**Matching a target band gap within crystals of space group R32 that contain oxygen**

10 crystals of space group R32 that contain oxygen are candidates. Target band gap: 2.45 eV, within 0.20 eV. Each is calculated in turn with PBE in SIESTA.

The table gives the mean nearest-neighbour distance of each candidate, taken from earlier calculations.

| candidate | mean nearest-neighbour distance (Å) |
|---|---|
| YInO3 | 2.210 |
| KLiTa2O6 | 2.100 |
| Ca2SiCO6 | 1.627 |
| HfZnO3 | 2.034 |
| Zr3O | 2.280 |
| CaLaSn2O6 | 2.211 |
| YAlO3 | 2.031 |
| BaLaSn2O6 | 2.251 |
| HfHgO3 | 2.108 |
| LaScAl2O6 | 1.981 |

Earlier results for crystals of space group R32 that contain oxygen show that those with a larger mean nearest-neighbour distance mostly have a smaller band gap. This guides the choice. Start with HfHgO3. Its band gap is 0.41 eV. The value lies below the target, and a candidate with a smaller mean nearest-neighbour distance is taken: LaScAl2O6 (1.981 Å), which gives 3.69 eV. By a straight line through the last two points, the target lies near 2.029 Å in mean nearest-neighbour distance. YAlO3 (2.031 Å) is nearest and gives 4.02 eV. With YAlO3 the result moved away from the target. So mean nearest-neighbour distance is not all that counts, and the search continues. To bring the result down, KLiTa2O6 was tried, having a larger mean nearest-neighbour distance of 2.100 Å. It gives 2.38 eV. That meets the target. The search ends with this crystal after four runs.